# B6P (R-3m): density against pressure

Which pressure gives B6P (R-3m) a density of 2.740 g/cm³, within 0.009 g/cm³? This is found by calculation, with PBEsol in GPAW. The available settings are 0, 5, 10 and 15 GPa, and no others.

The first run, at 0 GPa, gives 2.626 g/cm³. The value so far is too low. Since pressure raises the density, the next setting is 5 GPa, on the side this points to. It gives 2.688 g/cm³. Drawing a straight line through the last two results puts the target near 9.2 GPa. At 10 GPa, the nearest available, the value is 2.746 g/cm³. The result is within the tolerance. The search is complete after three runs.